### Search over biaxial strain in the (110) plane for a target Fermi velocity of In (I4/mmm)

The aim was to find the biaxial strain in the (110) plane at which the Fermi velocity of In (I4/mmm) reached 15.90 ×10⁵ m/s, within 0.02 ×10⁵ m/s. Each run was an r2SCAN calculation in the unnamed plane-wave code. Only 0, +0.5, +1 and +1.5 % were available as settings for the runs.

A first run was made at 0 %, giving 15.77 ×10⁵ m/s.

The value from the first run, made at the edge of the available settings, was too low. This left settings on one side only. +0.5 % came next and gave 15.89 ×10⁵ m/s.

That value was close enough to 15.90 ×10⁵ m/s, and the search stopped there, having taken two runs.